To find a crystal among 12 films that contain sulfur with an electron affinity of 3.75 eV (within 0.04 eV), candidates were calculated one after another at the LDA level using GPAW. The crystal structures used in these calculations had previously been relaxed at the PBEsol level.

For each candidate, the table below gives the band gap obtained in earlier calculations.

| candidate | crystal structure | film | band gap (eV) |
|---|---|---|---|
| CdPbS2(100) | Pmn2_1 | 5.8 Å | 0.7 |
| CdZnS2(11-20) | R3m | 5.9 Å | 2.0 |
| ZnS(11-20) | wurtzite | 5.7 Å | 2.7 |
| Na2LiH3S3(100) | – | 11 Å, Li at the surface | 2.8 |
| ZnGa2S4(101) | – | 9 Å, S at the surface | 2.0 |
| GaCuS2(11-20) | P3m1 | 7.5 Å | 1.0 |
| MgCdTeS(11-20) | P3m1 | 8.6 Å | 1.8 |
| B2CS(11-20) | R3m | 8.7 Å | 0.6 |
| CdBiS2Cl(001) | Pnma | 18.8 Å | 0.9 |
| Cs2RbKS6(010) | Cm | 15.3 Å | 1.3 |
| Zn2SeS(11-20) | R3m | 7.8 Å | 2.1 |
| Ge5Te2Se2S(010) | Cm | 8.0 Å | 0.6 |

Since earlier results for films that contain sulfur show that a larger band gap mostly goes with a smaller electron affinity, the candidates are chosen with this in mind. A first calculation for Na2LiH3S3(100) gives 3.13 eV. Since the result falls short of the target, we moved to a smaller band gap and calculated MgCdTeS(11-20) (1.8 eV), obtaining 4.26 eV. A linear estimate from the last two results places the target near a band gap of 2.3 eV. The closest remaining candidate is Zn2SeS(11-20), with 2.1 eV. It gives 4.01 eV. The value lies above the target, and the next candidate, ZnS(11-20), has a larger band gap of 2.7 eV. It yields 3.76 eV. This crystal is therefore the one that was looked for, and the search ends after four runs.